The aim is to find the biaxial strain in the (100) plane at which Al2In4SbAs5 (Cm) has a band gap of 0.979 eV to within 0.004 eV. Each run is an HSE06 calculation in VASP 6.6.1. Structure relaxation had been done beforehand with r2SCAN. Runs are restricted to -2, -1, 0, +1 and +2 %, with no intermediate settings possible.

A first calculation at 0 % returns 0.938 eV. The result falls short of the target. A run at -2 % shows which way to move, giving 0.979 eV. This is within the tolerance, so the search ends after two runs.